Share of Ge replaced by Sb needed to reach a target lattice parameter a in Ge3Sn2 (Cm)

For Ge3Sn2 (Cm), the question is which share of Ge replaced by Sb gives a lattice parameter a of 14.2380 Å, within 0.0050 Å. Calculations with PBEsol, run in the unnamed code, are used to answer it. The runs were limited to 0, 5.56, 8.33 and 16.67 %, and any answer has to be chosen from among these settings.

At 8.33 %, the starting point, the result is 14.2468 Å. That lies too high. To learn which way the value moves, a second run is made at 0 %. It gives 14.1255 Å. The runs at 0 % and 8.33 % lie on either side of the target. At 5.56 %, between them, the value is 14.2237 Å. The search ends without a match. Settings 5.56 % and 8.33 % sit next to each other and their results enclose 14.2380 Å, yet both fall outside the tolerance. The best available choice is 8.33 %, giving 14.2468 Å, and a straight line between the two results would reach the target near 7.3 %.